## The band gap of crystals that contain germanium and a search for a chosen value

Among 10 crystals that contain germanium, I searched for the one whose band gap is 1.54 eV, with a tolerance of 0.02 eV. I calculated the band gap for each candidate in turn using B3PW91 in PySCF 2.15.1. The crystal structures used here had already been relaxed with PBEsol.

The candidates and their known mean atomic mass are given in the following table.

```
candidate         mean atomic mass (u)
SiGe3 (P-6m2)                       61
Si3Ge3Sn2 (P3m1)                    67
SiGe2 (C2/m)                        58
Si3Ge5 (R3m)                        56
Si2Ge (P-3m1)                       43
Si3Ge3SnC (Cm)                      54
SiGe3 (P-4m2)                       61
TiGeO3 (P4mm)                       34
SiGe (Pmma)                         50
Si3Ge5 (P-43m)                      56
```

For crystals that contain germanium, earlier results suggest that the band gap is mostly smaller when the mean atomic mass is higher. I used this rule to pick candidates.

I began the search with TiGeO3 and obtained 3.15 eV. Because the result was too high, I looked for a higher mean atomic mass and chose Si3Ge5 (R3m) at 56 u. I got 1.53 eV. That meets the target of 1.54 eV within the tolerance, so this is the crystal I wanted, found after two runs.